# Solving for pressure: the density of H4CSN2 (Pnma)

For H4CSN2 (Pnma), we search for the pressure at which the density equals 1.68 g/cm³ within 0.03 g/cm³. All runs use HSE06+D3 in VASP. The set of possible settings consists of 0, 2, 4, 6 and 8 GPa and nothing in between.

At 0 GPa, the first calculation yields 1.45 g/cm³. We know that pressure raises the density. With the current value too low, this points to 4 GPa, which yields 1.79 g/cm³. The linear estimate from the last two runs points to about 2.7 GPa. We run at 2 GPa, the closest available setting, and obtain 1.67 g/cm³. We accept this result, since it falls within the tolerance around the target 1.68 g/cm³. The search ends after three runs.